At which biaxial strain in the (0001) plane does the mean nearest-neighbour distance of AlGaInSb3 (P3m1) reach 2.670 Å, within 0.002 Å? I answer this with PBEsol calculations in GPAW 26.7.0. The available settings are -3.6, -2.4, -1.2 and 0 %. I cannot run the calculation at any other value.

I start at 0 %, which gives 2.679 Å. So far the result has been too high. Stretching a crystal usually moves its atoms apart, which is why I chose -1.2 % for the next run. The result was 2.670 Å. That is within the tolerance, so the search stops here.